# Which of the single layers has the wanted electron affinity

Which of 13 single layers has an electron affinity of 3.8 eV, within 0.1 eV? The electron affinity is calculated with PBE0@PBE in GPAW, one candidate at a time. The geometries used here were relaxed with PBEsol first.

Below are the candidates with their band gap, taken from earlier calculations.

| candidate | band gap (eV) |
|---|---|
| Ba3SO6 | 5.2 |
| NbSeSCl2 | 3.0 |
| Sb2Se3 | 1.9 |
| WMoO4 | 2.6 |
| Sb2Te3 | 1.8 |
| MoS2 | 3.0 |
| SnSe2 | 2.1 |
| Sb2Te2Se | 1.5 |
| BiSbTeSe2 | 1.9 |
| InCl3 | 6.2 |
| PtSnS4 | 2.8 |
| GaN | 4.3 |
| TaSeSI2 | 2.8 |

For single layers, band gap and electron affinity mostly move in opposite directions in earlier results. A larger band gap thus points to a smaller electron affinity. This rule is limited to single layers.

First comes Sb2Te3. The calculated electron affinity is 3.6 eV. The value falls short. A smaller band gap should help, so Sb2Te2Se (1.5 eV) is next. It gives 3.8 eV. This crystal is the one we were looking for. The search ends after two runs.